**Biaxial strain in the (001) plane as a control on the minimum direct gap of WSeS (Pm)**

At which biaxial strain in the (001) plane would the minimum direct gap of WSeS (Pm) come to 1.01 eV, within 0.01 eV? We answered this with PBE+D3(BJ) runs in VASP 6.6.1. The available runs covered -3.6, -2.4, -1.2 and 0 % and no other settings.

At 0 %, the first result was 1.16 eV. Because the first run, at an extreme setting, already gave a value that was too high, the search could only move in one direction. −1.2 % came next and gave 1.09 eV. From a straight line through the last two points, the target lay at about −2.6 %. The run at −2.4 %, the nearest setting, gave 1.01 eV. The value was within the tolerance, which ended the search.